## Selection among crystals of two elements by density of states near the Fermi level

The aim is to identify, among 9 crystals of two elements, a crystal whose density of states near the Fermi level is 0.307 states/eV per atom within 0.030 states/eV per atom. Candidates are calculated sequentially with RPBE+SOC, using Elk 10.4.9. The calculations used structures previously relaxed with PBEsol.

For each candidate, the mean atomic mass is known in advance. The values are as follows.

| candidate | structure | mean atomic mass (u) |
|---|---|---|
| TaGe | zinc blende | 126.8 |
| CoSi2 | fluorite | 38.4 |
| ZrC | rock salt | 51.6 |
| ZrRu3 | Cu3Au type | 98.6 |
| NbC | rock salt | 52.5 |
| ZrIr3 | Cu3Au type | 167.0 |
| HfC | rock salt | 95.3 |
| ZrAl3 | Cu3Au type | 43.0 |
| NiSi2 | fluorite | 38.3 |

Earlier results show that for crystals of two elements the density of states near the Fermi level is mostly higher when the mean atomic mass is higher. The choice of candidates follows this trend.

1. For the first candidate, ZrAl3, the density of states near the Fermi level comes out as 0.450 states/eV per atom.
2. The result is too high. The next candidate therefore has a lower mean atomic mass: NiSi2, at 38.3 u, which gives 0.296 states/eV per atom.

This meets the target within the tolerance, and the crystal sought is thus identified.